This memo records a search for the share of Te replaced by As at which WMoTe4 (sheet) reaches a density of states near the Fermi level of 0.313 states/eV per atom, give or take 0.005 states/eV per atom. All runs use PBEsol in VASP 6.6.1. Runs are available only at 0, 4.17, 6.25 and 12.5 %.

My first setting was 4.17 %, which gives 0.294 states/eV per atom.

Too low. A single run gives no direction, so I added a run at 6.25 % and got 0.311 states/eV per atom. That meets the target within tolerance. I ended the search after two runs.